# A target band gap sought within crystals that contain nitrogen

Which of 12 crystals that contain nitrogen has a band gap of 2.537 eV, to within 0.100 eV? Candidates are calculated one after another with HSE06 in VASP 6.6.1. The crystal structures had been relaxed with PBE before these calculations were performed.

Each candidate is listed below with its previously known mean atomic mass.

| candidate | mean atomic mass (u) |
|---|---|
| YScAlInN4 (Pmm2) | 41 |
| Sc2Al3In3N8 (Cmm2) | 39 |
| ScAl2N3 (P-3m1) | 23 |
| Li7Ag2N3 (R-3m) | 26 |
| YSc2N3 (Pmmm) | 37 |
| SiGeC4N8 (P-43m) | 19 |
| CaLi3MnN3 (R-3) | 20 |
| YAlIn2N4 (Cm) | 50 |
| CaMg2N2 (P-3m1) | 23 |
| Sc8AlInN10 (P-1) | 32 |
| La4Se3N2 (Pnnm) | 91 |
| Al2GaN3 (P6_3mc) | 28 |

The search is guided by earlier results for crystals that contain nitrogen: in these, a higher mean atomic mass is mostly accompanied by a smaller band gap.

The initial calculation, for CaMg2N2, returns 3.080 eV.

With the value too high, Al2GaN3 is chosen next for its higher mean atomic mass of 28 u. The calculation returns 4.341 eV.

The result for Al2GaN3 runs against the expected trend, moving away from the target. The mean atomic mass therefore offers only partial guidance, and the search continues. With the value too high, YAlIn2N4 is chosen next for its higher mean atomic mass of 50 u. The calculation returns 1.674 eV.

Linear estimation from the two latest results points to a mean atomic mass near 43 u. The remaining candidate closest to this is YScAlInN4 (41 u), for which the result is 2.550 eV.

This crystal therefore meets the target of 2.537 eV within the tolerance and is the one sought.